Among 10 films with (010) faces that contain nitrogen, we search for one with an electron affinity of 4.35 eV within 0.02 eV, calculating each candidate separately with PBE in VASP.

Here are the candidates together with their mean nearest-neighbour distance, taken from earlier calculations.

```
candidate	crystal structure	film	mean nearest-neighbour distance (Å)
LuSc2N3(010)	Immm	6.9 Å	2.24
Y2Sc3N5(010)	Immm	9.4 Å	2.24
ScInN2(010)	Pmmn	4.6 Å	2.22
AlBN2(010)	Cm	5.3 Å	1.53
Sc3InN4(010)	C2/m	8.1 Å	2.16
ZrSiN2O(010)	Cc	11.5 Å	1.73
HfGeN2O(010)	Cc	6.2 Å	1.83
YSc2N3(010)	Immm	7.0 Å	2.26
B2AsN(010)	Cm	7.0 Å	1.62
La2YSc2InN6(010)	–	7 Å, La at the surface	2.31
```

To guide the choice, we use a trend from earlier results for films with (010) faces that contain nitrogen: those with a larger mean nearest-neighbour distance mostly have a smaller electron affinity.

We begin with HfGeN2O(010) and obtain 3.16 eV. Too low, then. Next is B2AsN(010), whose mean nearest-neighbour distance of 1.62 Å is smaller, and it yields 4.36 eV. Since this crystal meets the target, the search is complete after two runs.